Which of 9 crystals that contain zinc has a minimum direct gap of 4.80 eV, to within 0.03 eV? Candidates are calculated one after another with r2SCANh in the unnamed code. The crystal structures had been relaxed with PBE before these calculations were performed. The following table lists the candidates together with their mean atomic mass, which is already known.

\begin{tabular}{lr}
\hline
candidate & mean atomic mass (u) \\
\hline
Mg3ZnO4 (R-3m) & 25.3 \\
ZnSnO3 (Pnma) & 46.4 \\
Mg2ZnCdO4 (Cm) & 36.3 \\
Mg2ZnCdS4 (Cm) & 44.3 \\
Zn4SeS3 (P3m1) & 54.6 \\
Mg2ZnCdSe4 (Cm) & 67.8 \\
ZnSnO3 (R3c) & 46.4 \\
ZnSnO3 (R-3) & 46.4 \\
Mg2ZnCdTe4 (Cm) & 92.1 \\
\hline
\end{tabular}

Earlier results for crystals that contain zinc show that those with a higher mean atomic mass mostly have a smaller minimum direct gap. This trend guides the choice of the next candidate.

Calculated first, Mg2ZnCdS4 gives a minimum direct gap of 3.39 eV. With the value too low, Mg3ZnO4 is chosen next for its lower mean atomic mass of 25.3 u. The calculation returns 4.79 eV. This is close enough to the target of 4.80 eV, and the search concludes with this crystal after two runs.